Among 12 crystals with the rock-salt structure, which one has a transverse speed of sound equal to 1.86 km/s, to within 0.05 km/s? We answer this by calculating the transverse speed of sound of candidates in turn, using PET-OMat-S in UPET.

For every candidate the mean atomic mass is known beforehand, as listed here.

```json
[
  {"candidate": "BeSe", "mean atomic mass (u)": 43.99},
  {"candidate": "SiSn", "mean atomic mass (u)": 73.40},
  {"candidate": "PbO", "mean atomic mass (u)": 111.60},
  {"candidate": "AlS", "mean atomic mass (u)": 29.52},
  {"candidate": "SnAs", "mean atomic mass (u)": 96.82},
  {"candidate": "SnS", "mean atomic mass (u)": 75.38},
  {"candidate": "InTe", "mean atomic mass (u)": 121.21},
  {"candidate": "LaN", "mean atomic mass (u)": 76.46},
  {"candidate": "BaS", "mean atomic mass (u)": 84.70},
  {"candidate": "LiCl", "mean atomic mass (u)": 21.20},
  {"candidate": "CaO", "mean atomic mass (u)": 28.04},
  {"candidate": "ZrAs", "mean atomic mass (u)": 83.07}
]
```

We are guided by earlier results for crystals with the rock-salt structure: within this group, a higher mean atomic mass mostly goes with a lower transverse speed of sound.

1. The search opens with InTe, which gives 1.70 km/s.
2. Too low, so a lower mean atomic mass is wanted. We take PbO (111.60 u), which yields 1.87 km/s.

This is the crystal we were looking for, so the search ends here.